We want to find the pressure that brings the lattice parameter a of KLaO2 (R-3m) to 3.6618 Å, give or take 0.0030 Å, using r2SCAN in VASP. Runs can be done at 0, 2.5, 5 and 7.5 GPa, but not at any setting in between or beyond.

A first calculation at 7.5 GPa yields 3.6427 Å.

The current result is too low. Given that pressure usually shortens the lattice parameters, the setting 2.5 GPa is the sensible next step, and it yields 3.6851 Å.

From a straight line through the two latest results, the target should be reached at about 5.2 GPa. Running at 5 GPa, the nearest option, gives 3.6622 Å.

That meets the target of 3.6618 Å. The search is complete after three runs.